**Searching among tungsten vacancies for a given defect formation energy**

Among 12 tungsten vacancies, the search is for a crystal with a defect formation energy of 5.8 eV, within 0.1 eV, and the candidates are taken one by one and calculated with PET-OMat-S+D3(BJ) using UPET 0.3.1. As a starting point, the table below collects the outward shift of the neighbours of each candidate, as obtained in earlier calculations.

```
candidate   crystal structure                                                               defect  mean outward shift of neighbours (Å)
WTeSe                   P-6m2                           W vacancy (next to 6 Te), cell of 23 atoms                                 -0.08
WMoSe3S                  P3m1  W vacancy, −2% biaxial strain in the (0001) plane, cell of 23 atoms                                 -0.04
W4TeSe7                  P3m1                            W vacancy (site 2 of 4), cell of 35 atoms                                 -0.05
W3MoSe6S2                  Pm                            W vacancy (site 1 of 3), cell of 23 atoms                                 -0.03
W2Mo2Se3S5               P3m1                            W vacancy (site 1 of 2), cell of 35 atoms                                  0.01
WMoS4                   P-6m2  W vacancy, +3% biaxial strain in the (0001) plane, cell of 23 atoms                                  0.01
W3MoSe7S                 P3m1                            W vacancy (site 2 of 3), cell of 35 atoms                                 -0.07
WMoTeSe3                 P3m1                           W vacancy (next to 6 Se), cell of 35 atoms                                 -0.04
W2Mo3Se7S3                 Cm                   W vacancy (next to 3 S and 3 Se), cell of 29 atoms                                 -0.01
WMoSe2S2                 P3m1                                          W vacancy, cell of 23 atoms                                 -0.03
W2Mo2SeS7                P3m1                   W vacancy (next to 3 S and 3 Se), cell of 35 atoms                                 -0.06
WMoSeS3                  P3m1                                          W vacancy, cell of 23 atoms                                 -0.02
```

Previous results for tungsten vacancies suggest a common trend: where the outward shift of the neighbours is larger, the defect formation energy is mostly higher as well, and the search draws on this.

For the first candidate, the W vacancy in WMoSe2S2, the result is 5.0 eV. Since this is too low, a crystal with a larger outward shift of the neighbours is taken next: the W vacancy in W2Mo3Se7S3, with an outward shift of the neighbours of -0.01 Å, which gives 5.2 eV. The result lies below the target, so the next candidate should have a larger outward shift of the neighbours. This is the W vacancy in W2Mo2Se3S5, whose outward shift of the neighbours is 0.01 Å, and it yields 5.8 eV. This is accordingly the crystal that the search set out to find.